To find the biaxial strain in the (11-20) plane at which MgAl2C2 (P-3m1) attains a longitudinal speed of sound of 9.8 km/s, within 0.1 km/s, we performed a series of PBEsol calculations with Quantum ESPRESSO 7.5. Since runs are possible only at -1.6, -0.8, 0, +0.8 and +1.6 %, the answer is restricted to these values.

At 0 %, the initial run gives 9.4 km/s. Being too low, this result called for a second run to establish the direction of change. At -1.6 %, we obtain 9.8 km/s. This is close enough to the target of 9.8 km/s to fall within the tolerance, which ended the search.